The task: among 11 crystals of space group Cm, find a crystal with an effective hole mass of 0.728 mₑ, within 0.020 mₑ. CP2K 2026.2 with LDA calculates one candidate after another.

The table below lists the band gap of every candidate, taken from earlier calculations.

| candidate | band gap (eV) |
|---|---|
| SiGeSnC3 | 1.09 |
| Mg3ZnTe4 | 1.64 |
| CdSnI3Br | 1.59 |
| Sc2GaInS6 | 1.24 |
| Zn5Se2S3 | 1.46 |
| Al3AsP2 | 1.73 |
| Al3BN4 | 4.21 |
| Al4GaBN6 | 4.18 |
| In4Se3S | 0.33 |
| Si7SnC8 | 1.77 |
| AlGa2In3Se3S3 | 0.63 |

Earlier results for crystals of space group Cm show that those with a larger band gap mostly have a larger effective hole mass, and this guides the choice of the next candidate.

A first calculation for Al4GaBN6 yields 0.791 mₑ. A smaller band gap should bring the value down, so we try Si7SnC8 (1.77 eV) and find 0.717 mₑ. So the search ends here, with the crystal it looks for.